# Search for a given shear modulus among crystals that contain barium

To find which of 11 crystals that contain barium came to a shear modulus of 39 GPa, within 3 GPa, candidates were calculated singly in UPET with PET-OMat-S. Below, each candidate is listed with its volume per atom, taken from earlier calculations.

| candidate | volume per atom (Å³) |
|---|---|
| Ba2SiGe3 (C222_1) | 28.2 |
| Ba2CuMoSe6 (I4/m) | 26.7 |
| Ba6Na2PN (P-3m1) | 49.1 |
| BaAl9FeNi (P-6m2) | 18.2 |
| Ba2CaTeO6 (Fm-3m) | 15.4 |
| BaLi4N2 (I4_1/amd) | 15.2 |
| BaSr2Fe3O9 (P-3m1) | 12.3 |
| BaScSiH (P-6m2) | 22.7 |
| BaSrMn2O6 (Fm-3m) | 12.3 |
| BaHfTe3 (Pnma) | 34.8 |
| Ba2Cu3As2O2 (I4/mmm) | 18.7 |

The search was guided by a trend seen earlier for crystals that contain barium: where the volume per atom was larger, the shear modulus was mostly lower.

The search began with Ba2CaTeO6, which gave 63 GPa. The result was too high, so a crystal with a larger volume per atom was taken next: Ba2CuMoSe6, whose volume per atom is 26.7 Å³. It gave 16 GPa. A straight line through the last two results put the target at a volume per atom of about 21.2 Å³. Of the remaining candidates, BaScSiH came nearest, at 22.7 Å³, and it gave 26 GPa. Taking a linear estimate through the two latest results, the target corresponded to a volume per atom of about 17.5 Å³. BaAl9FeNi came nearest with 18.2 Å³ and gave 57 GPa. A linear estimate from the last two results placed the target near a volume per atom of 20.8 Å³. The closest candidate left was Ba2Cu3As2O2, with 18.7 Å³, which gave 38 GPa. This was the crystal sought, and the search ended after five runs.